Calculations with MACE-MPA-0 in MACE 0.3.16 are made for one candidate after another, to find which of 14 crystals that contain lithium has a formation energy of -0.6380 eV/atom within 0.1000 eV/atom. Values of mean nearest-neighbour distance from prior calculations are available for all candidates:

| candidate | structure | mean nearest-neighbour distance (Å) |
|---|---|---|
| CsLiTaNbO6 | R3m | 2.015 |
| NaLiTa2O6 | Amm2 | 1.997 |
| NaLi2S3 | Amm2 | 2.423 |
| Li2BeSiO4 | Pc | 1.732 |
| LiTlSnSb2 | P-4m2 | 3.004 |
| Li2LuMg | Heusler | 3.069 |
| LiInTl2Cl6 | P-3m1 | 2.703 |
| LiZn7 | P-6m2 | 2.729 |
| Li4AlAgPd2 | R-3m | 2.588 |
| Li2AgP | P6_3/mmc | 2.525 |
| Li9Sn4 | P6_3/mmc | 2.800 |
| LiMg2Ga | Heusler | 2.886 |
| Li2CO3 | P6_3/mcm | 1.591 |
| LiAu2N | P4/mmm | 2.072 |

For crystals that contain lithium, previous results indicate that the formation energy is mostly higher where the mean nearest-neighbour distance is larger. Candidates are chosen accordingly.

The search begins with Li2LuMg. Its formation energy is calculated as 0.0725 eV/atom. This is too high, so a crystal with a smaller mean nearest-neighbour distance is taken next: LiZn7, whose mean nearest-neighbour distance is 2.729 Å. It gives -0.0445 eV/atom. The value lies above the target. The next candidate has a smaller mean nearest-neighbour distance: NaLi2S3, at 2.423 Å, which gives -0.8644 eV/atom. A linear estimate places the target at a mean nearest-neighbour distance of about 2.507 Å. Among the remaining candidates, Li2AgP is nearest with 2.525 Å, and its result is -0.4968 eV/atom. Status: no match. Wanted mean nearest-neighbour distance: between 2.423 Å and 2.525 Å, as inferred from the results so far and the search rule. Untried candidates in that range: none. Closest result: Li2AgP, -0.4968 eV/atom.